At which biaxial strain in the (0001) plane does GaBP2 (R3m) have a band gap of 0.167 eV, within 0.030 eV? Calculations with PBE in VASP provide the answer. Runs exist for -2, -1, 0, +1 and +2 % and for no other settings, so the question has to be answered on this grid.

The search begins at 0 %, where the value is 0.487 eV.

This value lies above the target. One run alone does not tell us in which direction to go, so we try -2 % next and obtain 0.171 eV.

Since this lies within the tolerance, no further runs are needed. In total the search took two runs.